The change in volume per atom of Cr2O3 (R-3c) is to be brought to -1.08 %, within 0.10 %, by choosing the pressure. Rigid-ion Morse calculations in LAMMPS are used. Runs can be made at 2.5, 5, 7.5 and 10 GPa only.

At 7.5 GPa, the first result is -2.92 %. This is too low. One run does not show which way to go. A second run is made at 5 GPa. It gives -2.00 %. By a linear estimate, the target lies at about 2.5 GPa. The run is made at 2.5 GPa, the nearest possible setting. It yields -1.03 %. The result lies within the tolerance. No further runs were needed.